Which of 11 films with (110) faces has a work function of 4.03 eV, within 0.03 eV? We calculate the work function one candidate at a time with PBEsol in VASP.

Earlier calculations give the mean nearest-neighbour distance of each candidate, as the following table lists.

```
candidate,crystal structure,film,mean nearest-neighbour distance (Å)
Fe2Co5Ni2Si(110),P4/mmm,6.9 Å,2.348
Li(110),–,"11 Å, Li at the surface",3.018
Ti6Zn2HgSn3(110),–,"7 Å, Zn at the surface",2.783
Mn2ZnAl(110),P4/mmm,5.8 Å,2.558
Fe2Pt3Si(110),–,"11 Å, Si at the surface",2.597
CoNi3B2(110),Fmm2,3.6 Å,1.938
NiPtSiGe(110),P4mm,9.4 Å,2.401
TaReTe2S2(110),Imm2,5.1 Å,2.455
AlGaRu2(110),P4/mmm,4.2 Å,2.573
NbInNi2(110),P4/mmm,6.6 Å,2.541
MgCdAg2(110),Heusler,4.7 Å,2.822
```

To choose candidates, we use a trend from earlier results: among films with (110) faces, a larger mean nearest-neighbour distance mostly comes with a smaller work function.

The search begins with Fe2Co5Ni2Si(110) and obtains 4.78 eV. Since the value is too high, we choose Ti6Zn2HgSn3(110), with a larger mean nearest-neighbour distance of 2.783 Å, and obtain 4.23 eV. Fitting a straight line to the last two results places the target at a mean nearest-neighbour distance of about 2.941 Å. Li(110), at 3.018 Å, is the closest of those left, and its result is 2.98 eV. A linear estimate from the last two results suggests a mean nearest-neighbour distance of roughly 2.821 Å. The closest remaining candidate is MgCdAg2(110) (2.822 Å), which yields 4.04 eV. The result satisfies the target 4.03 eV, so the search ends here. It takes four runs.